**Choosing the biaxial strain in the (010) plane that gives NiAg2Pd (Pmmm) a wanted volume per atom**

At which biaxial strain in the (010) plane does the volume per atom of NiAg2Pd (Pmmm) come to 15.07 Å³, within 0.01 Å³? This is answered with calculations in LAMMPS, using EAM. Runs can be carried out at -0.8, 0, +0.8 and +1.6 % and at no other settings.

The search starts at 0 %. The result is 15.13 Å³.

The current value is too high. From physics, stretching a crystal usually gives it more volume. The search therefore moves to −0.8 %. This run gives 15.07 Å³. That meets the target of 15.07 Å³. No further runs are needed.